Task: find the share of Sb replaced by P at which the shear modulus of GaSb (zinc blende) reaches 28 GPa, within 1 GPa. We answer this with PBE+D3 calculations in CP2K. The available settings are 0, 25, 75 and 100 %. No other values can be used.

At 100 %, the first run gives 50 GPa. The first setting was at the edge of the range. Its result is too high. The remaining settings all lie on one side of it. Next comes 75 %, which gives 44 GPa. A linear estimate from the last two runs gives about 8 %. The nearest setting available is 0 %. There we get 28 GPa. The result is within the tolerance. The search is done.